## Crystals of the Cu3Au type that contain platinum: selection by maximum zone-centre phonon frequency without LO shift

Search among 13 crystals of the Cu3Au type that contain platinum for a maximum zone-centre phonon frequency without LO shift of 168.65 cm⁻¹ (tolerance 3.00 cm⁻¹). Each candidate run separately, PET-OMAD-S in UPET.

Candidates with their mean nearest-neighbour distance, as calculated before:

```
candidate,mean nearest-neighbour distance (Å)
ZrPt3,2.82
ZnPt3,2.74
InPt3,2.82
LuPt3,2.85
Pt3Sn,2.83
Cu3Pt,2.59
AuPt3,2.80
AgPt3,2.78
LiPt3,2.70
Pt3Pb,2.88
YPt3,2.87
ScPt3,2.79
HgPt3,2.83
```

Guide for the search: in earlier results for crystals of the Cu3Au type that contain platinum, maximum zone-centre phonon frequency without LO shift mostly falls as mean nearest-neighbour distance rises, a larger mean nearest-neighbour distance going with a lower maximum zone-centre phonon frequency without LO shift.

Run 1, LuPt3: maximum zone-centre phonon frequency without LO shift 146.40 cm⁻¹.

Below target, so smaller mean nearest-neighbour distance next: ZrPt3, mean nearest-neighbour distance 2.82 Å, gives 169.84 cm⁻¹.

That meets the target of 168.65 cm⁻¹, so this crystal is the one looked for. Stopped after two runs.